Among 11 crystals that contain selenium, one is sought whose effective hole mass equals 0.62 mₑ within 0.02 mₑ. Each candidate is calculated in turn with GLLB-SC in GPAW 26.7.0. Before these calculations, the structures had been relaxed with PBE. For each candidate, the minimum direct gap has already been calculated. These values are given in the table that follows.

```
candidate    structure  minimum direct gap (eV)
Cd3PbSe2S2          Pm                      2.2
Sr3SiSe           P3m1                      1.8
ZnCdSeS           Pmm2                      1.9
Mg2Cd2TeSe3       Pmm2                      2.1
Pb3TeSe2          Immm                      1.1
MgGeSe2           P3m1                      0.9
Cd2PbSe2S        P-3m1                      1.5
AlInCu2Se4       P-3m1                      1.6
CdPbTeSe          Pmm2                      2.0
Zn2Cd2SeS3        P3m1                      2.1
ZnCdPb6Se8        P2/m                      1.1
```

In earlier results for crystals that contain selenium, those with a larger minimum direct gap mostly had a larger effective hole mass. The search relies on this trend when choosing candidates.

1. The first candidate is ZnCdSeS, whose effective hole mass comes out as 0.32 mₑ.
2. Because the last result is too low, the search moves to a crystal with a larger minimum direct gap, namely Cd3PbSe2S2 (2.2 eV). The result is 0.98 mₑ.
3. From the last two results, a linear estimate puts the target at a minimum direct gap of about 2.0 eV. The best match among the remaining candidates is CdPbTeSe, with 2.0 eV. It gives 0.61 mₑ.

That result is within the tolerance, so this is the crystal that was sought.